### Screening crystals that contain silicon for a target density

Goal: find a crystal among 9 crystals that contain silicon with a density of 10.18 g/cm³ ± 0.20 g/cm³. Each candidate gets its own PBEsol run in VASP 6.6.1.

Here is the known mean atomic mass for every candidate:

| candidate | mean atomic mass (u) |
|---|---|
| Si5SnC6 (Cm) | 28 |
| Si3Ge3SnC (P3m1) | 54 |
| TiMoSi4 (F222) | 43 |
| TiCo6Si2Ge4 (P-6m2) | 58 |
| Pd4SiGe (C2/m) | 88 |
| TiPtSiP (P4/nmm) | 76 |
| HfCoPtSi2 (I-4m2) | 98 |
| SiSn7 (P-43m) | 107 |
| VW2Si3 (Cm) | 84 |

For crystals that contain silicon, previous results show the density is mostly higher where the mean atomic mass is higher. We use this to pick the next candidate.

Starting with HfCoPtSi2, the calculated density is 11.38 g/cm³.

That's too high, so next is a crystal with a lower mean atomic mass: VW2Si3, at 84 u. It gives 10.05 g/cm³.

This result fits, so this crystal is the answer and the search ends.